**A target ionisation energy among films that contain oxygen**

There are 14 films that contain oxygen to choose from. We want one whose ionisation energy is 6.80 eV, within 0.10 eV, and we calculate one candidate at a time with PBE in Quantum ESPRESSO.

For every candidate, the mean nearest-neighbour distance is already known from earlier calculations. Here they are.

```
candidate	crystal structure	film	mean nearest-neighbour distance (Å)
MgTi2O5(001)	Cmcm	5.1 Å	1.823
Ga2O3(001)	C2/m	22.9 Å	1.879
SiGeO4(100)	P-42_1m	6.5 Å	1.771
TiO2(001)	P2_1/c	5.0 Å	1.817
ZnO(001)	rock salt	10.8 Å	2.154
Zr3Se2O4(100)	–	7 Å, Se at the surface	2.178
NaAgO(110)	half-Heusler	4.0 Å	2.130
CsClO4(001)	F-43m	16.2 Å	1.790
Al2O3(11-20)	R3m	10.6 Å	1.821
LaTaO4(010)	Cmc2_1	22.5 Å	2.037
HfO2(100)	P4_2/nmc	7.2 Å	2.023
MgZn3O4(010)	Amm2	11.9 Å	1.928
ZrSO(001)	P2_13	11.5 Å	2.192
CdSiO3(100)	C2/m	13.5 Å	1.762
```

For films that contain oxygen, earlier results suggest a pattern. Where the mean nearest-neighbour distance is larger, the ionisation energy is mostly lower. We let this guide the search.

1. We start the search with MgZn3O4(010) and obtain 5.88 eV.
2. The value is below the target. We therefore choose CsClO4(001), which has a smaller mean nearest-neighbour distance of 1.790 Å, and obtain 7.00 eV.
3. Following the straight line through the last two results leads to a mean nearest-neighbour distance near 1.815 Å. The best match left is TiO2(001), at 1.817 Å. Its value is 7.43 eV.
4. This is a setback. TiO2(001) lands further from the target, contrary to the rule of thumb, which shows that the mean nearest-neighbour distance is not the only factor. We keep searching. We are above the target, so the next crystal should have a larger mean nearest-neighbour distance. Ga2O3(001) fits, with 1.879 Å, and gives 6.77 eV.

This is within the tolerance of the target, so this crystal is the one we were looking for.